Aim: find the strain along [010] under uniaxial stress at which Mo4Te6SeS (Pm) has a transverse strain of −0.172 % (tolerance 0.030 %). Method: rev-vdW-DF2, run in VASP. Possible settings for the runs: -1.5, -0.75, +0.75 and +1.5 % only.

Starting at −1.5 % gives 0.311 %.

As the value is too high and a crystal that is stretched in one direction usually shrinks across it, the search moves to +0.75 %. This gives −0.159 %.

Inside the tolerance, so search finished. Total: two runs.